**Screening crystals of space group Cm that contain phosphorus for one particular Debye temperature**

Here are 12 crystals of space group Cm that contain phosphorus. We want one whose Debye temperature comes to 486.1 K, within 9.0 K. Candidates are calculated one after another with PET-MAD-S 1.6 in UPET. The following table lists the known mean atomic mass of each candidate:

| candidate | mean atomic mass (u) |
|---|---|
| In8AsP7 | 76 |
| Al3GaB2P6 | 30 |
| AlInBP3 | 41 |
| Al5SbAs3P3 | 48 |
| AlGaIn3P5 | 60 |
| AlGaInP3 | 51 |
| Al6SbAs3P2 | 48 |
| Al5SbAs3P | 51 |
| Ga2In2Sb2AsP | 90 |
| Al3Ga2InP6 | 43 |
| TaNb5AsP5 | 73 |
| In2BAsP2 | 63 |

Earlier results for crystals of space group Cm that contain phosphorus show a pattern. Those with a higher mean atomic mass mostly have a lower Debye temperature. That helps steer the search.

We start with Al3GaB2P6. The calculation gives 619.3 K. That is too high, so the next candidate should have a higher mean atomic mass. The choice is AlGaInP3, whose mean atomic mass is 51 u. It gives 388.6 K. The result is too low. The next pick is AlInBP3, with a lower mean atomic mass of 41 u. It returns 490.9 K. That makes this crystal the answer. It took three runs to find it.